Identifying a crystal with a target mean nearest-neighbour distance among crystals of space group Pbca

We sought, among 10 crystals of space group Pbca, a crystal with a mean nearest-neighbour distance of 2.755 Å to within 0.030 Å. Candidates were calculated one after another with PET-OMAD-S using UPET. The candidates and their previously known mean atomic mass are as follows.

| candidate | mean atomic mass (u) |
|---|---|
| ZnSb | 94 |
| GeO2 | 35 |
| HfO2 | 70 |
| NbO2 | 42 |
| ZnBi | 137 |
| TiO2 | 27 |
| AuSn2 | 145 |
| WO2 | 72 |
| PdS2 | 57 |
| CdAs | 94 |

Among crystals of space group Pbca, a higher mean atomic mass has mostly been found together with a larger mean nearest-neighbour distance in earlier results, and the selection of candidates was guided accordingly.

The search started with GeO2, whose mean nearest-neighbour distance comes out as 1.876 Å. The value lies below the target. The next candidate, ZnBi, has a higher mean atomic mass of 137 u and gives 2.684 Å. Since the result is too low, AuSn2, whose mean atomic mass is higher at 145 u, was calculated next, giving 2.738 Å. With the tolerance met, this crystal is identified as the one sought.